Our question: which of 13 crystals of space group R3 has a band gap of 2.2 eV, within 0.2 eV? We calculate the band gap for one candidate at a time, with r2SCAN in VASP. Each candidate's mean atomic mass is known in advance. The table gives it:

\begin{tabular}{lr}
\hline
candidate & mean atomic mass (u) \\
\hline
MgHfZnSnO6 & 48 \\
GaCuSn2O6 & 47 \\
InAu4Sn & 170 \\
Mg3SeS2 & 36 \\
NbV3W2C3 & 72 \\
Li7SbO6 & 19 \\
LiTi2BiO6 & 41 \\
Si5Ge7 & 54 \\
Cu3AuPd2Sn6 & 109 \\
Cd2SiSnO6 & 47 \\
ScGa3O6 & 35 \\
TiPbBi2O6 & 77 \\
FeRuSb2O6 & 50 \\
\hline
\end{tabular}

Among crystals of space group R3, a higher mean atomic mass mostly goes with a smaller band gap. This guides our choice.

The first candidate is MgHfZnSnO6. Its band gap comes out at 3.9 eV. Above the target, so the next candidate should have a higher mean atomic mass. TiPbBi2O6, at 77 u, gives 2.3 eV. So this is the crystal that matches the target of 2.2 eV. The search ends.